# Which biaxial strain in the (001) plane yields the wanted mean nearest-neighbour distance in SnO (P4/nmm)

The goal is the biaxial strain in the (001) plane at which SnO (P4/nmm) has a mean nearest-neighbour distance of 2.229 Å, to within 0.001 Å. Each run uses PBE+D3(BJ) in VASP. Runs are possible only at -2.25, -1.5, -0.75 and 0 %.

A first calculation at 0 % gives 2.243 Å.
The value so far is too high. Since stretching a crystal usually moves its atoms apart, the next setting is -0.75 %. It gives 2.236 Å.
Assuming a straight line through the last two runs, the target falls at about -1.50 %. The nearest setting, -1.5 %, gives 2.229 Å.
This meets the target, 2.229 Å, within the tolerance. The search took three runs.